Among 11 crystals that contain aluminium, one is sought with a band gap of 4.529 eV, within 0.070 eV. Since each band gap must be calculated with PBE in GPAW, the candidates are taken one by one. Before the present calculations, all structures were relaxed with PBEsol.

The candidates and their known mean atomic mass are as follows.

| candidate | mean atomic mass (u) |
|---|---|
| Al2CuPt2Ir (P-4m2) | 117 |
| Hf3VAlSi3 (Pm) | 87 |
| La2YAlO6 (P4/mmm) | 49 |
| ScAlO3 (R3) | 24 |
| Al2InAsP2 (Imm2) | 51 |
| AlGaIn2As4 (P3m1) | 78 |
| Al5GaSb3As3 (Pm) | 66 |
| AlB5As6 (Pm) | 44 |
| Al3Ga2InAs3P3 (P1) | 54 |
| AlGaInSb3 (P3m1) | 96 |
| K4AlAgSn2 (C2/m) | 66 |

For crystals that contain aluminium, earlier results indicate that a higher mean atomic mass mostly goes with a smaller band gap, and the choice of candidates is guided by this.

We begin with Al2CuPt2Ir, which gives 0.000 eV. Too low. We move to a lower mean atomic mass and take ScAlO3, whose mean atomic mass is 24 u. The result is 4.558 eV. This agrees with the target of 4.529 eV within the tolerance, which identifies the crystal sought after two runs.